This search covers 13 crystals that contain rubidium. It seeks a minimum direct gap of 5.092 eV (tolerance 0.200 eV) and calculates it with LDA in VASP 6.6.1 for one candidate at a time.

For each candidate, the formation energy from earlier calculations is as follows.

```
candidate	structure	formation energy (eV/atom)
RbKSn2O3	R-3m	-1.69
RbNa5S6	Amm2	-0.91
RbNaPb2I6	P4/mmm	-1.04
RbYTe2	R-3m	-1.42
Cs2RbTaSe8	I-42m	-0.72
RbNaPb2Cl6	P4/mmm	-1.43
RbBr	CsCl type	-1.99
Rb2Zn3TeN2	P6/mmm	-0.26
CsRbGa2BrCl5	Imm2	-1.56
RbGaF4	I-4m2	-2.84
RbLiO	P6_3/mmc	-1.57
RbF	rock salt	-2.88
RbNaPb2F6	P4/mmm	-2.49
```

Earlier results show a pattern for crystals that contain rubidium. Those with a higher formation energy mostly have a smaller minimum direct gap, which guides the next pick.

First: RbLiO, with a minimum direct gap of 2.539 eV. That is too low, so a crystal with a lower formation energy is next: RbGaF4, at -2.84 eV/atom. It gives 5.055 eV. This is the crystal the search was for, and no further candidate is checked.